I searched for the pressure at which the lattice parameter a of Y3Sc4InN8 (Pm) comes to 5.71 Å, with a tolerance of 0.01 Å, running PBE in VASP. The only settings I can do runs at are 0, 1.5, 3 and 6 GPa.

At 3 GPa the first calculation gives 5.75 Å. The result so far is too high, and pressure usually shortens the lattice parameters. That points to 6 GPa, and the run there gave 5.71 Å. That meets the target within the tolerance, after two runs.